The search covered 12 crystals of four elements, and the aim was a band gap of 1.195 eV, within 0.100 eV. The band gap was obtained for each candidate in turn with vdW-DF-C09 in SIESTA 5.4.2. The crystal structures had been relaxed beforehand with r2SCAN.

The values of the mean atomic mass, known in advance for each candidate, are collected below.

| candidate | structure | mean atomic mass (u) |
|---|---|---|
| LaTaSn2O6 | Fm-3m | 65 |
| CoPtSiGe | Pmn2_1 | 89 |
| Y4Sb2AsP | P2/m | 88 |
| KMgBiH6 | P3m1 | 31 |
| CaHfAl2O6 | R32 | 37 |
| Al8Sb3As2P3 | Pm | 51 |
| ZnGaCuIr | I-4m2 | 98 |
| Ba2SrTi3O9 | Cmmm | 43 |
| LiWBiO6 | Imma | 55 |
| Ba6SiGeO10 | I-42m | 60 |
| Al2In3Sb3As2 | R3m | 91 |
| LaTaPb2O6 | P4/mmm | 83 |

Earlier results for crystals of four elements had shown that those with a higher mean atomic mass mostly had a smaller band gap, and this guided the choice. The first candidate was Y4Sb2AsP, whose band gap came out at 0.000 eV. Since the result was too low, the search moved to LaTaSn2O6, a crystal with a lower mean atomic mass of 65 u. Its value was 1.230 eV. The crystal LaTaSn2O6 met the target with 1.230 eV, after two runs.